Which of these 10 films with (111) faces has a surface energy of 0.9 J/m², within 0.1 J/m²? We calculate the surface energy with PBEsol in VASP, one candidate at a time.

The following table gives the mean nearest-neighbour distance for each candidate, as obtained in earlier calculations.

| candidate | crystal structure | film | mean nearest-neighbour distance (Å) |
|---|---|---|---|
| CoCu3(111) | Cu3Au type | 4.1 Å | 2.42 |
| FeNi3(111) | Cu3Au type | 4.0 Å | 2.38 |
| TiCo3(111) | Cu3Au type | 8.2 Å | 2.45 |
| AuPd3(111) | Cu3Au type | 9.1 Å | 2.76 |
| LiAl3(111) | Cu3Au type | 6.9 Å | 2.81 |
| InPt3(111) | Cu3Au type | 4.6 Å | 2.74 |
| Ni(111) | fcc | 12.0 Å | 2.43 |
| CuAu3(111) | Cu3Au type | 6.9 Å | 2.75 |
| PtRu3(111) | Cu3Au type | 8.8 Å | 2.60 |
| Cs2TiCl6(111) | Fm-3m | 5.9 Å | 2.60 |

Earlier results for films with (111) faces show that those with a larger mean nearest-neighbour distance mostly have a lower surface energy. We use this to guide the choice.

We begin with Ni(111), which gives 2.3 J/m². Since we are above the target, we move to a larger mean nearest-neighbour distance. The candidate is InPt3(111) (2.74 Å), and it gives 1.6 J/m². Too high. We therefore choose LiAl3(111), with a larger mean nearest-neighbour distance of 2.81 Å, and obtain 0.9 J/m². This crystal is the one we were looking for, since its result lies within the tolerance of the target.